This search looks for the pressure that brings the minimum direct gap of Li6BrF5 (P2/m) to 4.9 eV within 0.1 eV, using GPAW with HSE06@PBE. The geometries going into these calculations come from a prior relaxation with PBE. You can choose from 0, 2, 4 and 6 GPa. Other settings cannot be run.

At 4 GPa, the first calculation comes out at 4.7 eV. We are below the target, but one run does not give us a slope. At 2 GPa, the next run gives 4.5 eV. The last two results, joined by a straight line, point to about 6.0 GPa. Running at the nearest available setting, 6 GPa, gives 4.9 eV. This is within the tolerance of the target, so the search stops here.